For IrO2 (rutile), the pressure was sought at which the product of resistivity and mean free path equalled 11.66 ×10⁻¹⁶ Ω m² to within 0.01 ×10⁻¹⁶ Ω m². The product of resistivity and mean free path was calculated with PBEsol using VASP 6.6.1. No settings other than 0, 2, 4 and 8 GPa could be used for the runs.

A first calculation was carried out at 0 GPa and gave 11.89 ×10⁻¹⁶ Ω m². Because the opening run sat at an extreme of the range and its result exceeded the target, the search continued from the one side left open. Setting 2 GPa was tried next and yielded 11.79 ×10⁻¹⁶ Ω m².

From a linear estimate based on the last two runs, the target was expected at about 4.6 GPa. The next run, at 4 GPa, gave 11.76 ×10⁻¹⁶ Ω m². The change was in the right direction but insufficient, so the setting was moved on to 8 GPa, which gave 11.66 ×10⁻¹⁶ Ω m². As this was within the tolerance, the search stopped at that point.